# Finding the biaxial strain in the (0001) plane that gives GaInS2 (P-6m2) a set volume per atom

GPAW calculations with PBE+D3(BJ) guide the search. The target is a volume per atom of 23.5 Å³ for GaInS2 (P-6m2), within 0.1 Å³. We vary the biaxial strain in the (0001) plane. We can run the calculation only at -1, 0, +1 and +2 %.

The first run, at +1 %, gives 24.2 Å³. Here stretching a crystal usually gives it more volume. Our result is too high, so -1 % is the sensible next step. It yields 23.5 Å³. The result is within the tolerance, so no further run is needed.